For GeO2 (rutile), the question is which biaxial strain in the (110) plane brings the minimum direct gap to 2.90 eV within 0.03 eV. Calculations with r2SCAN in the unnamed code were used to find out. Only a fixed set of settings was available for the calculations, namely -2.25, -1.5, -0.75 and 0 %, so the answer has to be one of these.

At 0 %, the first calculation gives 2.51 eV. The first run used the setting at one end of the available range, and the value it gave was too low. This meant that only the settings on one side of it were left to try, so the next run used −1.5 %, which gave 2.91 eV. Since this is within the tolerance, the search stopped at this point, having taken two runs. Interpolation between the runs places exactly 2.90 eV at about −1.462 %.